We look for the pressure that gives FeHO2 (C2/c) a lattice parameter c of 6.0981 Å, within 0.0060 Å. Each run is a PBEsol calculation in GPAW 26.7.0. Runs were possible at a fixed set of settings only. These were 0, 2, 4 and 6 GPa.

We start at 0 GPa. The result is 6.1738 Å. The current value is too high. Here the physics helps, since pressure usually shortens the lattice parameters. The next setting is therefore 4 GPa. It gives 6.0948 Å. That meets the target of 6.0981 Å, so the search is over. An interpolation between the runs puts the exact value of 6.0981 Å at about 3.83 GPa.